Among 12 crystals of four elements, we look for one with a band gap of 6.822 eV, within 0.200 eV, calculating each candidate separately with evGW@r2SCAN in VASP. The structures used here come from an earlier relaxation with HSE06.

The candidates and their known values of the mean atomic mass are given below.

| candidate | structure | mean atomic mass (u) |
|---|---|---|
| CdAg2GeS4 | Pmn2_1 | 66 |
| MgBeGe2P4 | I-4 | 38 |
| LaY2Al3O9 | Cm | 36 |
| Ba2HfTiO6 | P4/mmm | 60 |
| LaAlCu2O4 | C2/m | 45 |
| Ba3ZnP2O | P4/mmm | 79 |
| AgHgSI | Pmma | 117 |
| Cd4TeSeS2 | Cm | 90 |
| La2ScAlO6 | C2/m | 45 |
| Y2ScAlO6 | C2/m | 35 |
| LaAlAu2O4 | C2/m | 78 |
| LaAlAg2O4 | C2/m | 56 |

Earlier results indicate that, for crystals of four elements, the band gap is mostly smaller where the mean atomic mass is higher. The choice of candidates follows this pattern.

1. Calculating LaAlAu2O4 first gives a band gap of 2.710 eV.
2. To bring the value up, the search moves to a lower mean atomic mass. With 35 u, Y2ScAlO6 is chosen, and it gives 6.821 eV.

That matches the target of 6.822 eV, so this is the crystal that was sought.